Search over share of Bi replaced by As for a target density in AlBiO3 (R3m)

Search log for AlBiO3 (R3m): which share of Bi replaced by As gives a density of 5.541 g/cm³, with a tolerance of 0.200 g/cm³? Each point is a MACE-MPA-0 calculation in MACE. We can run at 0, 25, 50, 75 and 100 %, with nothing in between.

The search starts at 0 %, which gives 8.033 g/cm³. With the starting run at the edge of the range and its value too high, all remaining candidates lie on one side. Result for 50 %: 6.029 g/cm³.

That step went the right way but not far enough, so the next run goes further, to 75 %. It gives 5.100 g/cm³. Neither 50 % nor 75 % comes within tolerance of the target, although the two neighbours bracket 5.541 g/cm³. Of the two, 75 % is closer, at 5.100 g/cm³. By linear interpolation the target would sit at about 63 %.